Let's find the thickness of a film with (10-10) faces at which the ionisation energy of ZnS (P6_3mc) hits 6.675 eV, within 0.006 eV. We use GPAW with HSE06@PBE for each run. We took the structures as relaxed with PBE and did not relax them again. Keep in mind that runs are possible only at 6.7, 10, 13.3 and 16.7 Å, and at no other setting.

The first run is at 13.3 Å, and it gives 6.655 eV. That falls short of the target. Since one run can't show the direction, we also try 16.7 Å, which gives 6.653 eV.

That step went the wrong way, so we go to the other side, to 10 Å. It gives 6.677 eV. That is within the tolerance, and the search stops after three runs.